One candidate at a time, MACE-MPA-0+D3(BJ) calculations in MACE 0.3.16 give the Young's modulus of 12 crystals of space group F-43m, with the aim of reaching 68.96 GPa within 8.00 GPa. Earlier calculations provide the formation energy for every candidate, as listed in the table.

```
candidate   formation energy (eV/atom)
MgIn4CdO8                       -1.872
BaTaSbO6                        -2.543
Sc4ZnCdO8                       -3.072
Mg4SiGeO8                       -2.790
Zn4SiSnO8                       -1.851
ZnIn4CdO8                       -1.686
BaSrHfTiO6                      -3.476
CaSO4                           -2.256
ZnAl4CdO8                       -2.732
BaSrZrTiO6                      -3.396
ZnGa4CdO8                       -1.919
Al5AgSe8                        -0.768
```

Since earlier results for crystals of space group F-43m show that those with a higher formation energy mostly have a lower Young's modulus, the formation energy of each candidate offered a guide to where its Young's modulus would lie.

For the first candidate, ZnGa4CdO8, the calculated Young's modulus is 161.24 GPa. This is above the target, and Al5AgSe8 is chosen next for its higher formation energy of -0.768 eV/atom. It yields 58.62 GPa. This is too low, so a crystal with a lower formation energy is next: ZnIn4CdO8, whose formation energy is -1.686 eV/atom. It gives 130.29 GPa. The search stops without a match. Based on the values obtained so far, a suitable crystal would need a formation energy from -1.686 eV/atom to -0.768 eV/atom, and no remaining candidate has one in that range. Of the crystals computed, Al5AgSe8 came nearest, with 58.62 GPa.